# Target minimum direct gap for SiGe (zinc blende): a search over thickness of a hydrogen-capped film with (110) faces

At which thickness of a hydrogen-capped film with (110) faces does the minimum direct gap of SiGe (zinc blende) reach 1.690 eV, within 0.030 eV? I answer this with PBE calculations in CP2K. The settings I can compute are limited to 5.9, 9.8, 13.8 and 17.7 Å.

My first run is at 9.8 Å. It gives 1.242 eV.

That is too low, and one run does not show which way to go, so I try 17.7 Å. It gives 1.015 eV.

Since the last step went the wrong way, the next run is at 5.9 Å. The result is 1.670 eV.

This result lies within the tolerance of the target, and I stop after three runs.